Among 12 crystals that contain zirconium, we look for one whose maximum zone-centre phonon frequency without LO shift is 809.30 cm⁻¹, give or take 20.00 cm⁻¹, using MACE-MPA-0+D3(BJ) in MACE to calculate one candidate after another. The table shows the mean nearest-neighbour distance for every candidate, taken from earlier calculations.

\begin{tabular}{lr}
\hline
candidate & mean nearest-neighbour distance (Å) \\
\hline
CaZrAl2O6 (P4/mmm) & 1.969 \\
Zr3Si3N8 (P-6) & 1.830 \\
Zr3HfO8 (C222) & 2.082 \\
ZrZnO3 (R3c) & 2.025 \\
Sr2ZrSnO6 (I4/m) & 2.180 \\
LiZr2BiO6 (Pmm2) & 2.074 \\
Sr2ZrSnO6 (Amm2) & 2.200 \\
Zr5SeS9 (P3m1) & 2.569 \\
ZrHf2SnS8 (I-42m) & 2.478 \\
ZrHf4Se10 (C2/m) & 2.664 \\
ZrHfTi2O8 (Pmm2) & 1.996 \\
ZrHf3Se2S6 (Cm) & 2.556 \\
\hline
\end{tabular}

Earlier results for crystals that contain zirconium show that those with a larger mean nearest-neighbour distance mostly have a lower maximum zone-centre phonon frequency without LO shift. This guides the choice of the next candidate.

The search starts with ZrHfTi2O8, whose maximum zone-centre phonon frequency without LO shift turns out to be 636.97 cm⁻¹. Since the result is too low, the search turns to Zr3Si3N8, whose mean nearest-neighbour distance is smaller at 1.830 Å. Its result is 815.95 cm⁻¹. This crystal meets the target, and the search stops here.